## Search among crystals that contain sulfur for a target Young's modulus

Among 10 crystals that contain sulfur, a crystal is sought whose Young's modulus is 47.58 GPa, within 3.00 GPa. Each candidate is calculated in turn with PBE+D3, using CP2K.

Earlier calculations give the volume per atom of each candidate, listed below.

| candidate | structure | volume per atom (Å³) |
|---|---|---|
| LiGaSeS | Cm | 21.4 |
| GeSeS | P3m1 | 21.6 |
| Mg3ZnS4 | Pm-3m | 17.6 |
| Cd2Hg2SeS3 | P3m1 | 26.6 |
| CdS | rock salt | 20.4 |
| SnS2 | CdI2 type | 23.2 |
| Zn3Bi2S2Cl8 | C2/m | 24.4 |
| GaInS2 | R3m | 24.2 |
| Ag2S | Pn-3m | 26.3 |
| SnS2 | P6_3mc | 23.2 |

For crystals that contain sulfur, previous results indicate that the Young's modulus is mostly lower where the volume per atom is larger. Candidates are chosen accordingly.

The first candidate is Ag2S, whose Young's modulus comes out as 2.35 GPa.

The result falls short of the target, so the search turns to a smaller volume per atom. With SnS2 (CdI2 type), whose volume per atom is 23.2 Å³, the value is 55.42 GPa.

As the value is above the target, GaInS2 is tried next, having a larger volume per atom (24.2 Å³). It yields 49.53 GPa.

This crystal fulfils the requirement. No further candidates are examined.